Calculations with PBEsol, carried out in VASP 6.6.1, are used to find the strain along [100] under uniaxial stress at which Ta3NbO10 (Amm2) has a band gap of 2.616 eV, to within 0.005 eV. At settings other than 0, +0.5, +1 and +1.5 %, no runs could be done.

The calculation at 0 % serves as a starting point and gives 2.678 eV. The first run was made at one end of the available range of settings, and its value was too high. Only settings on one side therefore remain, and the next run, at +0.5 %, gives 2.644 eV. A straight line through the last two runs reaches the target at about +0.91 %. The nearest available setting is +1 %, which gives 2.613 eV. The deviation from the target is now within the tolerance, and the search is concluded.